Calculations with rigid-ion Morse, performed in LAMMPS 22 Jul 2025, were used to establish at which strain along [001] under uniaxial stress the mean nearest-neighbour distance of BaZrO3 (cubic perovskite) came to 2.261 Å within a tolerance of 0.001 Å. The calculations were restricted to -2.4, -1.2, 0, +1.2 and +2.4 %, and no other settings were available.

A first calculation was carried out at -2.4 % and gave 2.250 Å. The current value was too low, and because stretching a crystal usually moves its atoms apart, the search turned to the side this implied. At -1.2 % the result was 2.261 Å. The value was within the tolerance, so the search concluded after two runs.